### Selecting one of the crystals that contain iodine by its minimum direct gap

The question is which of 13 crystals that contain iodine has a minimum direct gap of 4.89 eV, within 0.20 eV. I calculate the minimum direct gap with r2SCAN+rVV10 in VASP, one candidate at a time. The geometries come from an earlier relaxation with PBE.

I start from the mean atomic mass, which is available for all candidates:

```
candidate         structure  mean atomic mass (u)
KNa2SbI6               P4/m                  96.8
K3LuI6                Fm-3m                 105.4
NaLaBiI              P4/mmm                 124.4
CsPbI3     cubic perovskite                 144.2
NaCaLaI6               P312                 107.0
LiPbIO                 C2/m                  89.3
CsRbLi4I6              C2/m                  84.0
CsMnI3             P6_3/mmc                 113.7
Cs2InAuI6            Pmn2_1                 133.9
NaLuBiI              P4/mmm                 133.5
CsMgI3             P6_3/mmc                 107.6
K3ScI6                Fm-3m                  92.4
SrIF                 P4/nmm                  77.8
```

Earlier results for crystals that contain iodine show that those with a higher mean atomic mass mostly have a smaller minimum direct gap. This relation guides the choice among the candidates.

1. First run: NaLaBiI, giving 0.21 eV.
2. Below the target, so next comes SrIF, whose mean atomic mass is lower at 77.8 u. It gives 4.94 eV.

This is the crystal I was looking for, so the search ends here.